Target: a density of 5.049 g/cm³ (within 0.005 g/cm³) for Ga5SbAs4 (Cm). The strain along [010] under uniaxial stress is varied and each setting is calculated with GFN1-xTB in tblite. The answer is limited to the computed settings, which are -1.5, 0, +1.5 and +3 %.

Starting at 0 %, the run gives 5.114 g/cm³. The current result is too high, and stretching a crystal usually lowers its density. The search therefore moves to +1.5 %. This gives 5.081 g/cm³.

Drawing a straight line through the last two runs puts the target near +3.0 %. The closest available setting is +3 %, which gives 5.051 g/cm³. This value is close enough to 5.049 g/cm³, so no further runs are needed. Total: three runs.